The aim is to find the pressure at which the mean nearest-neighbour distance of NiSi (Pnma) reaches 2.2558 Å, within 0.0020 Å. This is determined by calculations with PET-MAD-S 1.6 in UPET 0.3.1. The set of admissible settings is restricted to 0, 2.5, 5 and 10 GPa.

The first run, at 0 GPa, gives 2.2656 Å.

The present value is too high. As pressure usually brings the atoms closer together, the appropriate next setting is 2.5 GPa. The calculation at this setting gives 2.2571 Å.

This value agrees with the target of 2.2558 Å within the tolerance, so no further run is required.